### Which biaxial strain in the (010) plane brings Al2GaInN4 (Pm) to the desired minimum direct gap

At which biaxial strain in the (010) plane does the minimum direct gap of Al2GaInN4 (Pm) reach 2.751 eV, within 0.020 eV? To answer this I ran calculations with HSE06@PBE in GPAW 26.7.0. The structures were not relaxed in these calculations but had been relaxed with PBEsol before. Runs are possible only at the following settings: 0, +0.75, +1.5 and +2.25 %.

A first run at 0 % gave a value of 2.876 eV. With the extreme setting of the first run giving too high a result, every remaining candidate lay on a single side of it. Of these, +1.5 % was tried next, and the calculation returned 2.630 eV. A linear estimate based on the last two runs gives about +0.76 %, so I took the nearest available setting, +0.75 %. It gave 2.754 eV. As this is within the tolerance, no further runs were needed. The search took three runs in total.

I have collected all of these runs in the following table, in chronological order.

```
strain (%),minimum direct gap (eV)
0,2.876
1.5,2.630
0.75,2.754
```